**Which of the crystals with the cubic perovskite structure has the required shear modulus**

Exercise: which of 12 crystals with the cubic perovskite structure has a shear modulus of 41 GPa, within 3 GPa? The shear modulus is calculated one candidate at a time with PBEsol in Quantum ESPRESSO. For each candidate, the formation energy from earlier calculations is:

```
candidate  formation energy (eV/atom)
LiPbH3                          0.141
RbCdBr3                        −1.328
ZrCdO3                         −2.172
CsPbCl3                        −1.559
LaGaO3                         −2.731
TlPbBr3                        −0.855
YCuO3                          −1.922
SrHfS3                         −1.744
CsPbBr3                        −1.419
CsPbI3                         −1.170
CsPbF3                         −2.502
TiSnO3                         −2.299
```

The choice is guided by a trend seen in earlier results for crystals with the cubic perovskite structure: a higher formation energy mostly comes with a lower shear modulus.

1. Start with CsPbCl3. The result is 10 GPa.
2. This is too low, so a crystal with a lower formation energy is tried next: ZrCdO3, whose formation energy is −2.172 eV/atom. It gives 62 GPa.
3. The line through the two most recent results reaches the target near a formation energy of −1.924 eV/atom. We take YCuO3 (−1.922 eV/atom) and obtain 89 GPa.
4. The rule of thumb fails for YCuO3: its result is further from the target. The formation energy does not account for everything, so the search goes on. Since the value is too high, the next candidate has a higher formation energy: SrHfS3 with −1.744 eV/atom, giving 40 GPa.

Since this agrees with the target 41 GPa, the crystal sought has been found.